We seek, among 14 crystals of space group P-43m that contain arsenic, a crystal with a density of 3.9 g/cm³ to within 0.1 g/cm³. Each candidate is calculated in turn with r2SCAN, using GPAW. The table below lists the mean atomic mass, already known, for each of the candidates.

```
candidate  mean atomic mass (u)
Ga3AlAs4                   67.0
Ga3InAs4                   78.0
B4As3N                     35.3
Al4SbAs3                   56.8
AlB3As4                    44.9
Na3AsS4                    34.0
Ga4As3P                    66.8
Al4AsP3                    34.5
Ga3BAs4                    65.0
Al4As3P                    45.5
Al3BAs4                    48.9
GaAl3As4                   56.3
In4As3P                    89.4
B4AsN3                     20.0
```

The candidates are chosen with a rule drawn from earlier results for crystals of space group P-43m that contain arsenic, in which those with a higher mean atomic mass have mostly shown a higher density.

Taking Ga4As3P as the first candidate, we obtain a density of 5.0 g/cm³.

The value is above the target, and the next candidate is therefore Al4As3P, whose mean atomic mass of 45.5 u is lower. Its result is 3.4 g/cm³.

Taking the last two results as lying on a straight line, one expects the target near a mean atomic mass of 52.2 u. We therefore calculate Al3BAs4, whose mean atomic mass of 48.9 u is the closest left, and obtain 4.0 g/cm³.

With this value inside the tolerance, the crystal in question has been found.